Runs in Quantum ESPRESSO with PBEsol are used to find the pressure at which the maximum zone-centre phonon frequency without LO shift of KTaO3 (cubic perovskite) comes to 576.8 cm⁻¹, to within 2.0 cm⁻¹. No setting other than 0, 2, 4 and 6 GPa can be run.

A first run is made at 4 GPa. It gives 563.9 cm⁻¹.

That is too low, and one run does not show which way to go. A second run at 0 GPa gives 536.3 cm⁻¹.

Drawing a straight line through the last two results puts the target near 5.9 GPa. At 6 GPa, the nearest available, the value is 577.6 cm⁻¹.

This lies close enough to the target of 576.8 cm⁻¹, and the search stops after three runs.